The task is to find a crystal among 11 crystals of two elements whose volume per atom is 10.49 Å³. A deviation of 1.00 Å³ is allowed. We calculate one candidate after another with PBE in VASP.

We already have the mean atomic mass of each candidate. The table shows these values.

```
candidate            mean atomic mass (u)
Mo2Sn3 (Pm-3m)                     109.61
Mg8O7 (Imm2)                        20.43
Ca2Br3 (R-3m)                       63.97
Cd4Se3 (Pm-3m)                      98.08
Si3C (Pmn2_1)                       24.07
Ga2Ge (cubic Laves)                 70.69
B2Se (P4/mmm)                       33.53
SrNb (rock salt)                    90.26
BO (Fd-3m)                          13.40
LiF (Cc)                            12.97
TlB (zinc blende)                  107.59
```

Earlier data on crystals of two elements help here. In these, the volume per atom is mostly larger where the mean atomic mass is higher. This tells us which candidate to try.

We begin with LiF, which gives 7.69 Å³. We are below the target. Next is Si3C, with a higher mean atomic mass of 24.07 u. Its result is 14.52 Å³. The last two results give a linear estimate. The target should lie at a mean atomic mass of about 17.52 u. Among those left, Mg8O7 is closest at 20.43 u. It yields 10.68 Å³. The value agrees with 10.49 Å³ within the tolerance. So this crystal is the one we wanted.